### Search over biaxial strain in the (100) plane for a target density in Co2NiPtB4 (Pm)

Search log for Co2NiPtB4 (Pm): which biaxial strain in the (100) plane gives a density of 10.353 g/cm³, with a tolerance of 0.009 g/cm³? Each point is a PBEsol calculation in VASP 6.6.1. Available settings for the runs: -1.5, -1, -0.5 and 0 %, and no others.

At 0 %, the first calculation returns 10.225 g/cm³. Because stretching a crystal usually lowers its density, a value that is too low means stepping toward -1 %. Result: 10.323 g/cm³. Fitting a straight line to the last pair of runs points to about -1.31 %. At -1.5 %, the nearest setting on offer, the result is 10.370 g/cm³. Neither -1.5 % nor -1 % comes within tolerance of the target, although the two neighbours bracket 10.353 g/cm³. Of the two, -1.5 % is closer, at 10.370 g/cm³. By linear interpolation the target would sit at about -1.32 %.